# The biaxial strain in the (0001) plane at which Cd2SeS (R3m) reaches a target density

The density of Cd2SeS (R3m) is calculated at several values of biaxial strain in the (0001) plane with Stillinger-Weber in LAMMPS, until it reaches 5.17 g/cm³ to within 0.01 g/cm³. Calculations are available only at 0, +1, +2 and +3 %.

The initial calculation, at +3 %, returns 5.09 g/cm³. At this stage the result is too low. It is known that stretching a crystal usually lowers its density, so the search moved to +1 %, which gave 5.24 g/cm³. On a linear estimate from the two latest runs, the target lies near +1.9 %. The nearest setting is +2 %, giving 5.16 g/cm³. That is close enough to the target of 5.17 g/cm³, and the search stops after three runs.